## A target effective hole mass among crystals that contain sulfur

An effective hole mass of 0.55 mₑ, within 0.02 mₑ, is the target for a search among 9 crystals that contain sulfur. Each candidate is calculated in turn with LDA in GPAW 26.7.0. The calculations were performed on structures relaxed in advance with r2SCAN. The minimum direct gap of each candidate is known from earlier calculations and is listed below.

| candidate | structure | minimum direct gap (eV) |
|---|---|---|
| Li2ScBiS4 | C2/m | 1.71 |
| Li2ScSbS4 | C2/m | 1.34 |
| Y2BeP2S | P-6m2 | 1.28 |
| Mg5Hg3SeS7 | P3m1 | 0.56 |
| Zn2BeHg3S6 | Cm | 0.34 |
| MgZn2Hg2S5 | Imm2 | 0.87 |
| Zn3HgSe2S2 | Cm | 0.48 |
| Li2ScAsS4 | C2/m | 1.78 |
| ZnCd3S4 | Pm | 0.98 |

The choice is guided by earlier results for crystals that contain sulfur, in which a larger minimum direct gap mostly came with a larger effective hole mass.

Calculation of the first candidate, Y2BeP2S, yields 0.44 mₑ. A larger minimum direct gap is sought because the last value is too low. The candidate Li2ScBiS4 (1.71 eV) is taken and gives 0.66 mₑ. By linear estimate, the target corresponds to a minimum direct gap of about 1.50 eV. The next candidate is therefore Li2ScSbS4, whose minimum direct gap is 1.34 eV. It gives 0.56 mₑ. This is the crystal that was looked for. The search is concluded after three runs.